For HfNiSi2 (Pmm2), we seek the pressure giving a lattice parameter a of 3.648 Å, with a tolerance of 0.004 Å, from PBEsol calculations carried out in VASP. Calculations are available only at 0, 5, 10 and 20 GPa.

The calculation at 0 GPa, the starting point, gives 3.724 Å. It is known that pressure usually shortens the lattice parameters. As the result was too high, the search moved to 5 GPa and obtained 3.698 Å.

From the last two runs, a linear estimate puts the target at about 14.6 GPa. The closest available setting is 10 GPa, which gives 3.678 Å. A straight line through the last two runs reaches the target at about 17.5 GPa. The nearest available setting, 20 GPa, gives 3.648 Å. The result meets the target of 3.648 Å within the tolerance, ending the search after four runs.

The following table summarizes all runs in the order in which they were carried out.

| pressure (GPa) | a (Å) |
|---|---|
| 0 | 3.724 |
| 5 | 3.698 |
| 10 | 3.678 |
| 20 | 3.648 |